At which biaxial strain in the (100) plane does the density of Zn2Hg4Te3Se3 (Pm) come to 7.18 g/cm³, within 0.01 g/cm³? This is determined here by calculations with PBEsol, carried out in VASP 6.6.1. Only the settings 0, +1, +2 and +3 % were available for the runs.

The first run, at 0 %, gives 7.31 g/cm³. At this point the result is too high. It is known that stretching a crystal usually lowers its density. This points the search toward +2 %, where the value is 7.18 g/cm³. Since this falls within the tolerance, the search is finished.